Which of 8 platinum-doped crystals has a substitution energy of -1.730 eV, within 0.060 eV? The substitution energy is calculated for one candidate at a time with LDA in VASP. From earlier calculations, the change in volume per atom of every candidate is already known:

| candidate | crystal structure | defect | change in volume (%) |
|---|---|---|---|
| Co3NiSi8 | Pmmm | Pt-doped, cell of 24 atoms | 3.14 |
| Fe7Co | Im-3m | Pt-doped, cell of 32 atoms | 1.87 |
| VMnO4 | Cmmm | Pt-doped, cell of 24 atoms | 2.63 |
| Al10CoMo | R-3 | Pt-doped, cell of 48 atoms | 1.01 |
| AuPd | R-3m | Pt-doped, cell of 32 atoms | -0.34 |
| CoNi3Si8 | C2/m | Pt-doped, cell of 36 atoms | 2.00 |
| Al6CuAg | P4/mmm | Pt-doped, cell of 32 atoms | 0.13 |
| AlCu3 | Fm-3m | Pt-doped, cell of 32 atoms | 1.20 |

To decide which candidate to try, we use what is known about platinum-doped crystals. Earlier results show that those with a larger change in volume per atom mostly have a higher substitution energy. We start with Pt-doped Al10CoMo, which gives -0.656 eV. To lower the result, we choose a smaller change in volume per atom. The candidate Pt-doped Al6CuAg (0.13 %) gives -1.757 eV. This matches the target of -1.730 eV within the tolerance, so this crystal is the one we are looking for.